A crystal with a density of 7.86 g/cm³, within 0.20 g/cm³, was sought among 14 crystals of three elements. The density was calculated for one candidate after another with LDA in GPAW.

The candidates are listed below together with their mean atomic mass, known from before.

| candidate | mean atomic mass (u) |
|---|---|
| ScInO3 (R-3) | 42 |
| Na3HI2 (P4/mmm) | 54 |
| ZrNbB4 (P6/mmm) | 38 |
| Sc3Ga3In2 (P-6m2) | 72 |
| AgBiS2 (R-3m) | 95 |
| SrPbO3 (cubic perovskite) | 69 |
| Al2CoO4 (spinel) | 25 |
| SnSeS (P2/m) | 77 |
| TaCoSi (half-Heusler) | 89 |
| NaSnP (P6_3mc) | 58 |
| Ca2GeO4 (I4/mmm) | 31 |
| TiSO (P2_13) | 32 |
| Hf3TiO8 (Cmmm) | 59 |
| Si3SnO8 (Cmmm) | 28 |

Earlier results for crystals of three elements show that those with a higher mean atomic mass mostly have a higher density, and this was used to guide the choice of candidates. The first candidate taken was NaSnP, and its density came out as 3.97 g/cm³. To bring the result up, AgBiS2 was taken next, as its mean atomic mass of 95 u is higher. It gave 7.68 g/cm³. With this value the target of 7.86 g/cm³ is reached within the tolerance, and this crystal was taken as the answer after two runs.